Finding the biaxial strain in the (001) plane that gives SiGe5 (Imm2) the wanted volume per atom

Question: at which biaxial strain in the (001) plane does SiGe5 (Imm2) reach a volume per atom of 23.099 Å³, to within 0.020 Å³? The answer comes from SevenNet-0 calculations run in SevenNet 0.13.0. Keep in mind that results exist only at -0.5, 0, +0.5 and +1 %.

The first run, at 0 %, gives 22.990 Å³.

The value so far is too low. Since stretching a crystal usually gives it more volume, the next setting to try is +0.5 %, which gives 23.108 Å³.

This is close enough to the target of 23.099 Å³, and the search ends after two runs.

Between the runs, an interpolated estimate for exactly 23.099 Å³ is about +0.462 %.